We search 14 sheets that contain zirconium for a band gap of 2.159 eV, within 0.070 eV, and calculate the band gap for one candidate at a time with r2SCAN+rVV10 in VASP.

Earlier calculations give the mean nearest-neighbour distance of each candidate, as listed below.

| candidate | form | mean nearest-neighbour distance (Å) |
|---|---|---|
| ZrHfSn2Se8 | single layer | 2.668 |
| ZrNCl | 2 layers | 2.338 |
| ZrHfSn2S8 | single layer | 2.538 |
| ZrCl | single layer | 2.635 |
| ZrMoTe2Se2 | 2 layers | 2.664 |
| ZrSnSe4 | 4 layers | 2.690 |
| ZrI2 | 2 layers | 2.938 |
| ZrSiTe | 2 layers | 2.784 |
| ZrSeS | turned 180°, S over Se | 2.608 |
| ZrHfTe2S2 | single layer | 2.654 |
| ZrIN | 2 layers | 2.456 |
| ZrHfSn2Te8 | single layer | 2.897 |
| ZrS2 | single layer | 2.567 |
| Zr2HfSnSe8 | 2 layers | 2.671 |

The choice follows a trend from earlier results. In sheets that contain zirconium, the band gap is mostly smaller when the mean nearest-neighbour distance is larger. For the first candidate, ZrHfSn2Se8, we obtain 0.931 eV. This is below the target, so we pick a crystal with a smaller mean nearest-neighbour distance next: ZrIN, with a mean nearest-neighbour distance of 2.456 Å. It gives 0.986 eV. Because the result is too low, we move to a smaller mean nearest-neighbour distance and choose ZrNCl (2.338 Å). Its result is 2.119 eV. This matches 2.159 eV within the tolerance, so the search ends here after three runs.